The question here is which biaxial strain in the (0001) plane brings the in-plane stress of Hf5NbN6 (P-3m1) to -4.879 GPa within 0.500 GPa. It is answered with r2SCAN calculations in VASP. At settings other than -1, -0.5, +0.5 and +1 %, no runs could be done.

Starting at +1 % gives a value of 4.904 GPa. Up to this point the value was too high. It is known that more stretching needs more tensile stress, so the search moved to -0.5 % and obtained -2.528 GPa. The last two runs give a linear estimate of about -0.97 %. The nearest setting to this is -1 %, where the result is -5.115 GPa. The difference from the target is within the tolerance, and the search was complete after three runs.